Which of 12 films that contain selenium has an ionisation energy of 4.68 eV, within 0.05 eV? The ionisation energy is calculated with PBE in the unnamed code, one candidate at a time.

Known values of the band gap, from earlier calculations:

| candidate | crystal structure | film | band gap (eV) |
|---|---|---|---|
| Sc2GeTe3Se(100) | Imm2 | 5.8 Å | 0.86 |
| ZnCd3Te2Se2(11-20) | P3m1 | 4.4 Å | 2.26 |
| Nb2Se3(010) | P2_1/m | 5.2 Å | 0.30 |
| AlAgSe2(110) | I-42d | 6.4 Å | 1.52 |
| ZnHg2SeS2(11-20) | P3m1 | 4.2 Å | 1.55 |
| Li2Se(111) | antifluorite | 17.4 Å | 3.17 |
| Pb5Se3S2(110) | C2/m | 8.2 Å | 1.06 |
| SnPbSe2(11-20) | R-3m | 13.0 Å | 0.73 |
| Mg3HgSeS3(11-20) | P3m1 | 10.3 Å | 1.83 |
| Mg6Te2SeS3(10-10) | P31m | 19.2 Å | 2.36 |
| CdHg2Te2Se(11-20) | P3m1 | 4.6 Å | 1.45 |
| Cd3Hg2SeS4(11-20) | R3m | 6.4 Å | 1.27 |

For films that contain selenium, earlier results link a larger band gap to a higher ionisation energy in most cases, which helps pick the next candidate. For AlAgSe2(110), the first candidate, the ionisation energy comes out as 5.84 eV. The last result is too high. A smaller band gap points to Nb2Se3(010) (0.30 eV), which gives 4.71 eV. That matches 4.68 eV within the tolerance. The search stops after two runs.